Take LaSb5O12 (R-3m). Which biaxial strain in the (0001) plane gives it a band gap of 3.089 eV, to within 0.010 eV? We'll find out by running PBEsol in VASP 6.6.1. We can't pick any setting we like. We can run at -2.4, -1.2, 0, +1.2 and +2.4 %, and only there.

The first run is at −2.4 %, and it gives 3.276 eV. The first run used the extreme setting. Its value came out too high. That leaves one direction. We try 0 % and get 3.170 eV. Right direction, too small a step. Next is +1.2 %. Result: 3.083 eV. Close enough to 3.089 eV. We can stop. Interpolating between runs, exactly 3.089 eV would come at roughly +1.12 %.